Calculations with LDA, run in VASP, are used to find the thickness of a film with (11-20) faces that brings the minimum direct gap of NaLi5P2 (P3m1) to 1.13 eV, allowing 0.03 eV either way. The structures used here come from an earlier relaxation with PBEsol, a different method from the one used for the values. Any answer has to come from a short list, since runs are available at 4.3, 6.5, 8.6 and 10.8 Å and nowhere in between.

The opening run is made at 6.5 Å and returns 0.92 eV.

That is too low, and a single run does not show which way to go, so a second is made at 4.3 Å. It gives 0.61 eV.

The last step went the wrong way, so the next run is at 8.6 Å, on the other side. It gives 0.99 eV.

We are heading the right way but have not gone far enough, so 10.8 Å comes next. It gives 1.14 eV.

That is within the tolerance, so the search stops here.